**Selection from crystals of space group Pm-3m that contain carbon by density**

From 10 crystals of space group Pm-3m that contain carbon, a crystal with a density of 7.374 g/cm³, within 0.100 g/cm³, is to be found. Candidates are calculated singly with PBE in GPAW.

The mean atomic mass, already known for each candidate, is listed below.

```
candidate  mean atomic mass (u)
Zr4CN3                       52
Ti3TlC                       72
AlNi3C                       43
Ti3AlC                       37
Zr3NbC4                      52
SiGe3C4                      37
Mn3GaC                       49
Co3SnC                       62
Ti3TaC4                      47
Ca3CO                        30
```

For crystals of space group Pm-3m that contain carbon, earlier calculations indicate that the density is mostly higher where the mean atomic mass is higher. Candidates are selected with this in mind. A density of 6.117 g/cm³ is obtained for SiGe3C4, the first candidate. This is too low, so a crystal with a higher mean atomic mass is taken next: Ti3TaC4, with 47 u. It gives 7.378 g/cm³. This matches 7.374 g/cm³ within the tolerance, so the search is concluded with this crystal.